Searching crystals that contain tellurium for a target minimum direct gap

We look for a minimum direct gap of 0.76 eV, within 0.04 eV, among 9 crystals that contain tellurium. One crystal is calculated at a time. The method is SCAN+rVV10, and the program is VASP.

The mean atomic masses of all candidates are known in advance. They are shown below.

```
candidate            mean atomic mass (u)
Te2C (Cmce)                            89
Sn4TeS7 (P3m1)                         69
ZnTe (zinc blende)                     96
Mg2TeSe (I-42d)                        64
GaInTe3 (Cmc2_1)                      113
Cd2TeSe (I-42d)                       108
Te2C (Pa-3)                            89
CdTe (wurtzite)                       120
NaIn3Sb2Te2 (P-4m2)                   108
```

The choice of candidate relies on earlier results for crystals that contain tellurium. In those results, the minimum direct gap is mostly smaller where the mean atomic mass is higher.

Candidate one is Sn4TeS7. Its calculated minimum direct gap is 1.06 eV.

The value is too high. The next crystal, Te2C (Pa-3), has a higher mean atomic mass of 89 u. The result is 1.38 eV.

Te2C (Pa-3) did not follow the tendency. Its result is further from the target. The mean atomic mass is not the whole story, and the search goes on. A crystal with a higher mean atomic mass is required because the result lies above the target. Cd2TeSe, with a mean atomic mass of 108 u, is calculated next and gives 0.91 eV.

By a straight line through the last two results, the target lies near a mean atomic mass of 114 u. The next candidate is GaInTe3, with 113 u. It gives 0.76 eV.

This crystal meets the target. No further candidates were checked.